At which biaxial strain in the (001) plane does the band gap of NbN (I4_1md) come to 0.25 eV within 0.02 eV? This was determined from a series of LDA calculations performed with FLEUR MaX-R8.1. The crystal structures had previously been relaxed with r2SCAN. Runs are available at -2.4, 0, +1.2 and +2.4 % and at no other settings.

A calculation at -2.4 % gives a value of 0.00 eV. An undershoot at the very first run, which used the outermost setting, leaves a single direction open. Moving one step in that direction, to 0 %, gives 0.26 eV.

As this falls within the tolerance, the search stops, having taken two runs in total. Exactly 0.25 eV would be expected near -0.09 %, as estimated by interpolation between the runs.